This section searches 15 crystals that contain silicon for one whose minimum direct gap is 2.1 eV, within 0.2 eV. Each candidate is calculated in turn with PBE+D3 in CP2K. All structures used here had first been relaxed with PBEsol. Each candidate's mean atomic mass is known beforehand and is shown in the following table.

```
candidate         mean atomic mass (u)
Si4GeC5 (P3m1)                    24.5
SiGeN2O (P2_1)                    28.9
Si3N4 (Fd-3m)                     20.0
SiO2 (I4_1/amd)                   20.0
Si3N4 (I-43d)                     20.0
ZnSiN2 (R3m)                      30.4
SiC (P6_3mc)                      20.0
SiSnC2 (P6_3mc)                   42.7
SiGe5N8 (F-43m)                   35.9
Si3Ge3N8 (R3)                     29.6
MgZnSi2N4 (P2_1)                  25.2
SiO2 (rutile)                     20.0
SiC (R3m)                         20.0
Si3As4 (P31c)                     54.8
SiGeSn2O8 (Pmmm)                  38.8
```

Since earlier results for crystals that contain silicon show that those with a higher mean atomic mass mostly have a smaller minimum direct gap, the mean atomic mass of each candidate offered a guide to where its minimum direct gap would lie. The search starts with SiGeSn2O8, which gives a minimum direct gap of 0.9 eV. The result is too low. Turning to a lower mean atomic mass, the next candidate is Si3Ge3N8 (29.6 u), which gives 3.2 eV. The last two results, joined by a straight line, point to a mean atomic mass of about 34.0 u. Running SiGe5N8 (35.9 u), the nearest remaining, gives 2.0 eV. The search ends here, as this crystal is the one that was looked for.